Determination of the biaxial strain in its plane at which MgSnSeS (single layer) attains a target band gap

Target: a band gap of 1.308 eV (tolerance 0.010 eV) for MgSnSeS (single layer), adjusted through the biaxial strain in its plane. Method: PBEsol, GPAW. Within this data set, the setting takes the values 0, +0.75, +1.5 and +2.25 % only.

The search starts at 0 %, with a result of 1.477 eV. A value that is too high at the very end of the range leaves only the settings on one side to be tried, and the search accordingly moved to +0.75 %, where the result was 1.393 eV.

Drawing a straight line through the last two points places the target at about +1.51 %. The run at +1.5 %, the nearest available setting, gives 1.313 eV. This meets the target within the tolerance, so the search terminates.